### Finding the right pressure for a chosen lattice parameter a in NbPtSe4 (P2/m)

At which pressure does the lattice parameter a of NbPtSe4 (P2/m) reach 5.4238 Å, within 0.0100 Å? Calculations with PBE+D3(BJ) in GPAW can answer this. Runs were possible at a fixed set of settings only. These were 0, 2, 4 and 6 GPa.

The first run is at 2 GPa. It gives 5.5025 Å. The search tries 4 GPa next and gets 5.4275 Å. The reason for this choice is simple. The value was too high, and pressure usually shortens the lattice parameters. That meets the target of 5.4238 Å, so the search is over.